**Search over pressure for a prescribed volume per atom in TiS2 (rutile)**

Target: a volume per atom of 18.45 Å³ (tolerance 0.06 Å³) for TiS2 (rutile), adjusted through the pressure. Method: HISS, the unnamed code. The computed settings are restricted to 0, 2, 4 and 6 GPa.

A first run was made at 0 GPa. It gives 19.27 Å³. The value obtained so far is too high, and pressure lowers the volume per atom. The search therefore moved to 2 GPa, where the result is 18.90 Å³.

A linear estimate based on the last two runs gives about 4.4 GPa. Of the available settings, 4 GPa is closest. It yields 18.57 Å³. The value approached the target but did not reach it. The next run, at 6 GPa, yields 18.27 Å³. The target of 18.45 Å³ lies between the results for the neighbouring settings 4 GPa and 6 GPa, but neither is within the tolerance. The closest is 4 GPa, with 18.57 Å³. Linear interpolation between the two results reaches the target at about 4.8 GPa.